I am searching 11 crystals of four elements for a minimum direct gap of 4.817 eV, within 0.100 eV, calculating one candidate at a time with PBEsol in the unnamed plane-wave code. For each candidate I already have the mean atomic mass:

```
candidate           mean atomic mass (u)
Li2GaInS4 (I-4)                    40.83
Mg4CdSe4S (Imm2)                   55.76
Na2GaCoO4 (C2/m)                   29.83
Lu2NbVO8 (I-4)                     51.81
BaCaZr2O6 (I-42m)                  45.59
Al2Ga4As3P3 (P3m1)                 54.21
GaCd2AgSe4 (I-42m)                 89.79
Mg2SiGeO6 (R3)                     24.53
ZnAlNO (Pmc2_1)                    30.59
SiGe3Sn2N8 (Cm)                    42.53
Zn5TeSe2S2 (Imm2)                  67.66
```

From what I have seen before for crystals of four elements, the minimum direct gap tends to fall as the mean atomic mass rises. I pick candidates on that basis.

For BaCaZr2O6, the first candidate, the result is 3.740 eV. Below target. Next candidate: ZnAlNO, mean atomic mass 30.59 u, which is lower. It gives 2.320 eV. Against the rule of thumb, ZnAlNO took the result further from the target, which shows the mean atomic mass is not all that matters. To bring the value up I chose Mg2SiGeO6, whose mean atomic mass of 24.53 u is lower. Its result is 4.801 eV. Close enough to 4.817 eV. This is the one.